The search covers 15 hafnium vacancies, with the goal of a defect formation energy of 2.606 eV within 0.400 eV. One candidate at a time is calculated with PBEsol, run in VASP. For each candidate, the outward shift of the neighbours has been computed before. The following table lists these values.

| candidate | crystal structure | defect | mean outward shift of neighbours (Å) |
|---|---|---|---|
| HfSnO4 | Cmmm | Hf vacancy, cell of 23 atoms | 0.14 |
| Hf5CN4 | I4/m | Hf vacancy (next to 2 C and 4 N), cell of 29 atoms | 0.09 |
| Hf3TiN4 | Pm-3m | Hf vacancy, cell of 31 atoms | 0.04 |
| HfTi2CN2 | P-3m1 | Hf vacancy, cell of 23 atoms | 0.08 |
| ZrHfSi2 | Pmn2_1 | Hf vacancy, cell of 31 atoms | -0.08 |
| ScHfSi | P6_3/mmc | Hf vacancy, cell of 35 atoms | -0.02 |
| Hf3Ge2 | P4/mbm | Hf vacancy (6-fold site), cell of 29 atoms | -0.07 |
| Hf2Al3Cu | Cm | Hf vacancy (site 2 of 2), cell of 35 atoms | -0.06 |
| ZrHfCN | P3m1 | Hf vacancy, cell of 35 atoms | 0.12 |
| Hf2Ti4C3N3 | Cm | Hf vacancy (next to 2 C and 4 N), cell of 35 atoms | 0.06 |
| CaHfAs2 | R-3m | Hf vacancy, −0.5% biaxial strain in the (0001) plane, cell of 27 atoms | -0.03 |
| HfTa2C3 | P-3m1 | Hf vacancy, cell of 23 atoms | 0.05 |
| HfTaSi2 | R-3m | Hf vacancy, cell of 27 atoms | -0.44 |
| Hf3Si3N8 | R3 | Hf vacancy, cell of 27 atoms | 0.05 |
| HfBe2 | P6/mmm | Hf vacancy, cell of 35 atoms | 0.02 |

Among hafnium vacancies, a larger outward shift of the neighbours has mostly gone together with a higher defect formation energy in earlier results, and the search uses this as a guide. We begin with the Hf vacancy in CaHfAs2, for which the calculation gives 5.542 eV. To bring the value down toward the target, we move to a smaller outward shift of the neighbours with the Hf vacancy in ZrHfSi2, whose outward shift of the neighbours is -0.08 Å. Its result is 3.842 eV. The value is above the target. The next candidate therefore has a smaller outward shift of the neighbours: the Hf vacancy in HfTaSi2, at -0.44 Å, gives 2.424 eV. Its result matches the target of 2.606 eV within the tolerance, so the search stops after three runs with this crystal.